## Screening films that contain antimony for a target electron affinity

One candidate at a time, the electron affinity is calculated with HSE06 in VASP until one of 11 films that contain antimony gives 4.341 eV within 0.070 eV. Structures: relaxed with PBEsol before these calculations.

Band gap of each candidate, from earlier calculations:

| candidate | crystal structure | film | band gap (eV) |
|---|---|---|---|
| Al2B2SbAs3(010) | Cm | 9.3 Å | 1.102 |
| Al2GaSb3(11-20) | P3m1 | 8.7 Å | 1.252 |
| Ga2SbAs(110) | – | 9 Å, As at the surface | 1.248 |
| Al3Sb2P(100) | Cmc2_1 | 12.5 Å | 1.836 |
| Al2SbAs(11-20) | R3m | 4.2 Å | 2.336 |
| Al5Sb3P2(11-20) | – | 11 Å, P at the surface | 1.935 |
| Na3Sb(0001) | P6_3/mmc | 9.5 Å | 1.158 |
| Ge2Sb2Te5(100) | P-1 | 10.2 Å | 0.440 |
| KSbO2(001) | C2/c | 11.5 Å | 2.864 |
| GaInSb2(11-20) | P3m1 | 4.5 Å | 1.896 |
| Sb4Te5Se(010) | C2/m | 4.2 Å | 1.815 |

Guide for the search: in films that contain antimony, earlier results pair a larger band gap mostly with a smaller electron affinity. Starting with Al3Sb2P(100), the electron affinity comes out as 3.739 eV. A smaller band gap should raise the result. Candidate Al2GaSb3(11-20) (1.252 eV) gives 3.929 eV. Being below the target, this result points to a crystal with a smaller band gap. Al2B2SbAs3(010), whose band gap is 1.102 eV, gives 4.160 eV. Since the value is below the target, Ge2Sb2Te5(100) follows, with its smaller band gap of 0.440 eV. It gives 4.313 eV. This crystal is the one sought. Search complete.